## Finding a crystal with a chosen minimum direct gap among crystals of space group R3

Among 15 crystals of space group R3, we are looking for one whose minimum direct gap is 0.7 eV, to within 0.1 eV. Each candidate is calculated in turn with PBE in ABINIT 10.8.3. The atomic positions and cell shapes were relaxed in advance, using PBEsol. We already know the mean atomic mass of all candidates, as the following table shows.

```
candidate  mean atomic mass (u)
Al3InO6                    29.2
NaLiNb2O6                  31.2
Na2HfMoO6                  41.6
Al2Te3                     87.4
YScAl2O6                   28.4
AlGa2InS6                  47.4
AlInO3                     38.0
ScAlIn2O6                  39.8
NaLiBi2O6                  54.4
Li2NbBiO6                  41.2
Na2TiMoO6                  28.6
Y2ScAlO6                   34.6
ZnCd5S6                    68.3
Na2ZrMoO6                  32.9
Y3AlO6                     39.0
```

Earlier results show that, for crystals of space group R3, the minimum direct gap is mostly smaller where the mean atomic mass is higher. This is the rule we use to pick candidates. The first candidate is NaLiBi2O6, and its minimum direct gap comes out at 1.4 eV. Too high. The next candidate should have a higher mean atomic mass, so we pick ZnCd5S6, with 68.3 u, and get 1.3 eV. The value lies above the target, so we turn to Al2Te3, whose mean atomic mass of 87.4 u is higher. It comes out at 0.8 eV. This is the crystal we were looking for.